### Searching crystals of space group P4mm for a target longitudinal speed of sound

Which of 10 crystals of space group P4mm has a longitudinal speed of sound of 4.55 km/s, within 0.10 km/s? The longitudinal speed of sound is calculated with PET-MAD-S 1.6 in UPET for one candidate at a time. Previous calculations provide the mean nearest-neighbour distance for all candidates.

```
candidate    mean nearest-neighbour distance (Å)
TaWSi2Ge2                                 2.6638
TiNbPtRu                                  2.6681
Rb2Na2PBr                                 3.0760
K2Na2PBr                                  2.9918
W2Si3Ge                                   2.5973
TiWGe2                                    2.6647
La2Ga4Pd3Ir                               2.6648
Ba2VSbN4                                  2.1583
Cs2Na2PBr                                 3.1612
Sc2CuAg                                   2.7980
```

For crystals of space group P4mm, previous results indicate that the longitudinal speed of sound is mostly lower where the mean nearest-neighbour distance is larger. The search uses this to select candidates.

For TiWGe2, the first candidate, the calculated longitudinal speed of sound is 5.16 km/s. The value exceeds the target, so the search moves to a larger mean nearest-neighbour distance, taking TiNbPtRu (2.6681 Å). Its result is 4.76 km/s. The result is too high. The next candidate therefore has a larger mean nearest-neighbour distance: Sc2CuAg, at 2.7980 Å, which gives 4.56 km/s. This crystal meets the target, and the search ends after three runs.